Finding the pressure that gives CoNiRuSi6 (I4mm) a desired mean nearest-neighbour distance

This section seeks the pressure at which CoNiRuSi6 (I4mm) attains a mean nearest-neighbour distance of 2.345 Å, to within 0.001 Å, using SevenNet-0 as implemented in SevenNet. Calculations are available only at 0, 1.5, 3, 4.5 and 6 GPa, so the answer can be given only in terms of these settings.

The first setting tried is 0 GPa, which gives 2.351 Å. The present value is too high. Given that pressure usually brings the atoms closer together, the appropriate step is towards 3 GPa, and the run at that setting returned 2.339 Å. A linear estimate based on the last two runs puts the target near 1.5 GPa. Since the closest setting available is 1.5 GPa, the run is made there, with a result of 2.345 Å. No further calculation is required, as this result already lies within the tolerance.